This search looks for the pressure that brings the volume per atom of Li2TaNbO6 (R3) to 10.041 Å³, with a tolerance of 0.020 Å³, using PBEsol calculations run in Quantum ESPRESSO. The available settings for this search are 0, 1.5, 3, 4.5 and 6 GPa, so the answer has to be taken from these alone.

The initial setting is 0 GPa, and it gives 10.492 Å³. With the value too high, the choice of the next setting follows from the fact that pressure lowers the volume per atom. Accordingly, 3 GPa is tried next, and it yields 10.252 Å³. Based on a linear estimate through the last two runs, the target should lie at about 5.6 GPa. At 6 GPa, the nearest available setting, the result is 10.039 Å³. This is within the tolerance of the target, so the search ends here.